**Screening of crystals of three elements for a chosen mean nearest-neighbour distance**

Goal: a mean nearest-neighbour distance of 2.609 Å (tolerance 0.030 Å) among 12 crystals of three elements. Method: optB86b-vdW in VASP 6.6.1, one candidate per run.

The candidates and their known mean atomic mass are as follows.

| candidate | mean atomic mass (u) |
|---|---|
| KWO3 (cubic perovskite) | 54.2 |
| TiSnF6 (Fm-3m) | 35.1 |
| K2PdSe2 (Immm) | 68.5 |
| Ca2SiO4 (I4/mmm) | 24.6 |
| BaTiO3 (R3m) | 46.6 |
| TaCrN2 (P4/mmm) | 65.2 |
| YVO4 (I4_1/a) | 34.0 |
| In4Sb3As (Amm2) | 112.4 |
| InAgO2 (R-3m) | 63.7 |
| MgPbS2 (P3m1) | 73.9 |
| GaAgSe2 (P-4m2) | 83.9 |
| Ga3AlAs4 (P3m1) | 67.0 |

Among crystals of three elements, earlier results indicate that a higher mean atomic mass usually comes with a larger mean nearest-neighbour distance. This tells me which candidate to try. I began with KWO3, whose mean nearest-neighbour distance I calculated as 2.135 Å. To bring the value up, I picked GaAgSe2, with a higher mean atomic mass (83.9 u), and got 2.501 Å. Since the value falls short of the target, I took In4Sb3As, whose mean atomic mass is higher at 112.4 u. The result was 2.758 Å. I stopped after three runs without finding the crystal. Given the search rule and my results, its mean atomic mass should lie between 83.9 u and 112.4 u, and every untried candidate falls outside that range. The best I reached was 2.501 Å for GaAgSe2.